Effect of biaxial strain in the (001) plane on the density of HfTiO4 (P-42_1m)

At which biaxial strain in the (001) plane does the density of HfTiO4 (P-42_1m) reach 7.16 g/cm³, within 0.01 g/cm³? Calculations with PET-MAD-S 1.6 in UPET 0.3.1 answer this. Values are available at -1.6, -0.8, 0, +0.8 and +1.6 %. Other settings have no entries.

Run 1 is at +1.6 %. The result is 6.86 g/cm³. So far the result is too low. We know that stretching a crystal usually lowers its density. This points to 0 %, which gives 7.01 g/cm³. A straight line through the last two runs reaches the target at about -1.60 %. The nearest available setting is -1.6 %. It gives 7.16 g/cm³. This is within the tolerance. The search ends here.